## Crystals of space group P-43m: finding a match for a target longitudinal speed of sound

Here we have 13 crystals of space group P-43m, and we want the one whose longitudinal speed of sound is 4.91 km/s, within 0.20 km/s. We'll compute longitudinal speed of sound candidate by candidate with PET-OMAD-S in UPET 0.3.1.

What we do know up front is the mean atomic mass of every candidate:

```json
[
  {"candidate": "Si4GeSn3", "mean atomic mass (u)": 67.6},
  {"candidate": "HfNb3C4", "mean atomic mass (u)": 63.2},
  {"candidate": "Li4ZnCd3As4", "mean atomic mass (u)": 60.8},
  {"candidate": "MgZn3Se4", "mean atomic mass (u)": 67.0},
  {"candidate": "Mg4AgAu3Sb4", "mean atomic mass (u)": 106.9},
  {"candidate": "B4PN3", "mean atomic mass (u)": 14.5},
  {"candidate": "Al3GaP4", "mean atomic mass (u)": 34.3},
  {"candidate": "Li4Mg4Bi3As", "mean atomic mass (u)": 68.9},
  {"candidate": "Na7LiSe4", "mean atomic mass (u)": 40.3},
  {"candidate": "Mg4NiAg3Sb4", "mean atomic mass (u)": 80.5},
  {"candidate": "Al4P3N", "mean atomic mass (u)": 26.9},
  {"candidate": "Ge5Sn3", "mean atomic mass (u)": 89.9},
  {"candidate": "Al4SbP3", "mean atomic mass (u)": 40.3}
]
```

In crystals of space group P-43m, the trend from earlier results is that the longitudinal speed of sound is mostly lower where the mean atomic mass is higher. We'll let that guide the choice. The first candidate is B4PN3, which gives 13.47 km/s. Too high. Next is Ge5Sn3, whose mean atomic mass is higher at 89.9 u, and it gives 3.94 km/s. A straight line through the last two results puts the target at a mean atomic mass of about 82.2 u. The closest remaining candidate is Mg4NiAg3Sb4, at 80.5 u, and it gives 4.01 km/s. Too low. Next is Si4GeSn3, whose mean atomic mass is lower at 67.6 u, and it gives 4.86 km/s. So this is the crystal we were looking for.